# Screening of crystals that contain oxygen for a target value of effective electron mass

This search concerns 11 crystals that contain oxygen, of which one with an effective electron mass within 0.01 mₑ of 0.46 mₑ is to be found. Each candidate is evaluated separately in VASP 6.6.1 with PBEsol. Earlier calculations provide the minimum direct gap for every candidate, as shown below.

```
candidate	structure	minimum direct gap (eV)
Si2CO6	C2	6.290
Ta2Pb3O8	C2	3.021
Al2SiO5	P-1	5.646
MgZnGa2In2O8	Pm	1.622
Mg3CdO4	P-4m2	1.701
TaPbSbO6	F-43m	2.787
ZnIn2O4	Pnma	0.753
SrO2	I4/mmm	2.760
Ba2LiScO4	P4/mmm	1.865
Li5SbO	F-43m	0.830
PbAs2O6	P-31m	2.595
```

Among crystals that contain oxygen, a larger minimum direct gap has mostly been found together with a larger effective electron mass in earlier results, and the search is guided accordingly.

The search begins with Mg3CdO4, giving 0.30 mₑ.

Being below the target, the result points to a larger minimum direct gap. For TaPbSbO6 (minimum direct gap 2.787 eV), the calculation gave 0.35 mₑ.

Joining the last two results by a straight line, the target corresponds to a minimum direct gap of approximately 5.176 eV. The calculation for Al2SiO5, the nearest remaining candidate at 5.646 eV, gave 0.40 mₑ.

As the last result is too low, Si2CO6, with a larger minimum direct gap (6.290 eV), was calculated next and gave 0.53 mₑ.

After four runs, the search was concluded. According to the guiding rule and the values computed so far, a suitable crystal would be expected to have a minimum direct gap in the range from 5.646 eV to 6.290 eV. None of the remaining candidates lies in this range. Of the crystals examined, Al2SiO5 came closest, with 0.40 mₑ.